For ZrSnPb2O6 (P4mm), the question is which biaxial strain in the (100) plane brings the density to 8.57 g/cm³, within 0.01 g/cm³. Runs with PBEsol in VASP settle it. We are restricted to the settings -2.25, -1.5, -0.75 and 0 %, since these are the only ones for which calculations can be run.

The search starts at 0 %, where the calculation gives 8.49 g/cm³. The value so far is too low. Since stretching a crystal usually lowers its density, the next setting lies on the side that corrects this, and it is -0.75 %. It gives 8.58 g/cm³. With this result inside the tolerance, the search is complete. It took two runs.